We look among 11 crystals of space group R3m for one with a maximum zone-centre phonon frequency without LO shift of 456 cm⁻¹, to within 20 cm⁻¹. Each candidate is calculated separately with PET-MAD-S 1.6 in UPET 0.3.1. From earlier calculations, the bulk modulus of each candidate is already known:

<table>
<tr><th>candidate</th><th>bulk modulus (GPa)</th></tr>
<tr><td>AlB4Sb5</td><td>85.06</td></tr>
<tr><td>ZrTaNb2N4</td><td>238.28</td></tr>
<tr><td>CuAgSn</td><td>83.31</td></tr>
<tr><td>AuSbTe2</td><td>46.20</td></tr>
<tr><td>MoSiC2</td><td>212.92</td></tr>
<tr><td>Ga3In2As4N</td><td>68.67</td></tr>
<tr><td>Al3In4P7</td><td>70.73</td></tr>
<tr><td>NbRe3Te4S4</td><td>63.28</td></tr>
<tr><td>Sn4SeS7</td><td>45.71</td></tr>
<tr><td>Al3Ga2As3N2</td><td>94.81</td></tr>
<tr><td>Al3Ga2As5</td><td>66.81</td></tr>
</table>

Earlier results for crystals of space group R3m show that those with a higher bulk modulus mostly have a higher maximum zone-centre phonon frequency without LO shift. We use this to guide the choice of the next candidate.

Run 1: AuSbTe2, giving 145 cm⁻¹. To bring the value up toward the target, we try a higher bulk modulus. Al3Ga2As3N2, at 94.81 GPa, gives 715 cm⁻¹. The last two results, joined by a straight line, indicate a bulk modulus of about 72.72 GPa. The next candidate is therefore Al3In4P7, whose bulk modulus of 70.73 GPa is closest, and the calculation gives 456 cm⁻¹. That meets the requirement, and this crystal is the one the search was after. The search took three runs.